## Selecting from crystals of four elements by density

The aim is to find, among 14 crystals of four elements, a crystal whose density is 5.38 g/cm³ to within 0.40 g/cm³. Candidates are calculated one after another using AM05 in VASP. Each candidate is listed below together with its known mean atomic mass.

| candidate | structure | mean atomic mass (u) |
|---|---|---|
| AlGaAsN | Pmm2 | 46 |
| Sr2ZrPbO6 | P4/mmm | 57 |
| Cd4TeSe2S | Pm | 96 |
| CdHgAsCl | P3m1 | 106 |
| BaZrAl2O6 | P4/mmm | 38 |
| Mg4TeSe2S | Pm | 52 |
| TaNbRhRu5 | Pmm2 | 110 |
| Al3BP2N2 | P-4m2 | 23 |
| Ta3NbWMo3 | Cmm2 | 138 |
| RuOs3GeSn3 | P1 | 138 |
| Cs2GaBSe6 | P2_1 | 82 |
| SrAl2InAs | P3m1 | 66 |
| Al2SiGeO7 | Cm | 24 |
| MgZn3Cd2O6 | P31m | 45 |

The selection is guided by a trend seen in earlier results for crystals of four elements: those with a higher mean atomic mass tend to have a higher density.

Calculation begins with Mg4TeSe2S, which gives 3.18 g/cm³.

The result is too low, so a crystal with a higher mean atomic mass is taken next: SrAl2InAs, with a mean atomic mass of 66 u. It gives 4.35 g/cm³.

Drawing a straight line through the last two points gives a mean atomic mass of approximately 78 u. Among the candidates not yet calculated, Cs2GaBSe6 (82 u) is nearest, and it gives 4.20 g/cm³.

Cs2GaBSe6 does not follow the expected trend: its result lies further from the target. This shows that mean atomic mass is not all that counts. The search continues. Since the value falls short of the target, the next candidate has a higher mean atomic mass. This is Cd4TeSe2S (96 u), which yields 5.47 g/cm³.

This crystal therefore meets the requirement, and the search concludes after four runs.